The task is to find the biaxial strain in the (11-20) plane at which WSiC2 (P6_3mc) has a mean nearest-neighbour distance of 1.9119 Å, within 0.0020 Å. I use PET-OMat-S calculations in UPET for it. The available runs cover -3, -2, -1 and 0 %, with nothing in between.

My first run is at 0 %. It gives 1.9401 Å. At this point the result is too high, and stretching a crystal usually moves its atoms apart. That points to -1 %, and the run there gives 1.9282 Å. A straight line through the last two runs reaches the target at about -2.4 %. The nearest setting available is -2 %, and it gives 1.9175 Å. Since the last step goes the right way without getting there, I try -3 %, further on, and get 1.9076 Å. Although 1.9119 Å falls between the results for the neighbouring settings -3 % and -2 %, neither of them comes within the tolerance, so the search ends without a match. Of the two, -3 % comes closest with 1.9076 Å, and interpolating linearly between them puts the target near -2.6 %.